### Exercise: searching crystals of space group C2/m for a wanted formation energy

Which crystal has a formation energy of 0.4821 eV/atom, within 0.0800 eV/atom? There are 11 crystals of space group C2/m to choose from. We calculate the formation energy for one at a time, with PBEsol in VASP.

The table lists the known mean atomic mass of each candidate.

```
candidate	mean atomic mass (u)
MnBiS2Cl	72.70
Ni3Sn2Bi2	118.78
Ta4Co7Ag	103.68
Ag2BiAsS4	78.49
Sr2RuSnO6	49.10
NbO2	41.63
Zr4Nb3N7	52.98
Ta4MoC5	87.98
ScFe2BiO6	46.16
Nb3W4	144.87
CuIr	127.88
```

What do earlier results tell us? For crystals of space group C2/m, the formation energy is mostly higher when the mean atomic mass is higher. We pick candidates with this in mind. For Ta4MoC5, the first candidate, we get −0.5251 eV/atom. Too low. We move to a higher mean atomic mass and choose CuIr (127.88 u). This gives 0.4828 eV/atom. For CuIr we get 0.4828 eV/atom. This is close enough to 0.4821 eV/atom. In total we made two runs.